## Which of the crystals of space group Cm that contain germanium has the mean nearest-neighbour distance we need

Out of 16 crystals of space group Cm that contain germanium, we want the one with a mean nearest-neighbour distance of 2.629 Å within 0.030 Å. The mean nearest-neighbour distance comes from PET-OMat-S calculations in UPET 0.3.1, done candidate by candidate.

For every candidate we already know the mean atomic mass. It is listed below.

\begin{tabular}{lr}
\hline
candidate & mean atomic mass (u) \\
\hline
Si4Ge3Sn2C3 & 50.31 \\
SiGe5C4 & 43.93 \\
Sc2Ge2Te5 & 97.02 \\
Si3Ge5Pb2 & 86.18 \\
Si10GeSn & 39.35 \\
GePb2C & 124.76 \\
Na3LiGe8N12 & 34.38 \\
Ge2PbTe2Se & 114.44 \\
Ge3Sn & 84.15 \\
Ge2Bi2Te4S & 122.85 \\
Si8Ge2SnC & 41.72 \\
Si3Ge2Sn & 58.04 \\
GeSnTe2 & 111.63 \\
Si4GeSnPbC5 & 47.58 \\
Si2GePb5 & 145.60 \\
TaW3Si7Ge & 83.47 \\
\hline
\end{tabular}

A useful guide for crystals of space group Cm that contain germanium: in earlier results, a higher mean atomic mass mostly came with a larger mean nearest-neighbour distance. We choose candidates with this in mind.

Our first calculation is for Si3Ge2Sn: 2.435 Å. To bring the value up we choose a higher mean atomic mass: TaW3Si7Ge has 83.47 u and gives 2.634 Å. That is close enough to 2.629 Å, and this crystal is the one we were after.